This search aimed to find the pressure that brings the elastic constant C13 of Ta2C (CdI2 type) to 174.02 GPa, within 2.00 GPa. All runs used PBEsol in VASP. Only the settings 0, 3, 6 and 9 GPa were available for the runs.

The search began at 0 GPa. The result was 150.24 GPa. After the first run at the end of the range gave too low a value, the only settings left were on one side of it. We ran 3 GPa next. The result was 160.39 GPa. A linear estimate from the last two runs gave about 7.0 GPa. At 6 GPa, the nearest available setting, the result was 170.47 GPa. The last step went the right way but not far enough, so the next run was at 9 GPa, further on. It gave 180.49 GPa. We found no setting that hit 174.02 GPa within the tolerance. The neighbouring settings 6 GPa and 9 GPa fell on either side of it, and the closer result came from 6 GPa, at 170.47 GPa. A straight line through both results crossed the target near 7.1 GPa.